Finding the biaxial strain in the (001) plane at which SiO2 (rutile) reaches a target density

At which biaxial strain in the (001) plane does the density of SiO2 (rutile) come to 4.06 g/cm³, within 0.01 g/cm³? This question is answered here with SevenNet-l3i5 calculations in SevenNet 0.13.0. Only the settings -2.4, -1.2, 0, +1.2 and +2.4 % were available for the runs.

I started with a run at −2.4 %, which gives 4.28 g/cm³. It is known that stretching a crystal usually lowers its density. As the current value was too high, this pointed towards 0 %, and that run returned 4.14 g/cm³.

According to a straight line through the last two points, the target lies at about +1.4 %. The nearest setting that can be used is +1.2 %, which gives 4.06 g/cm³. This meets the target of 4.06 g/cm³ within the tolerance, which brought the search to an end.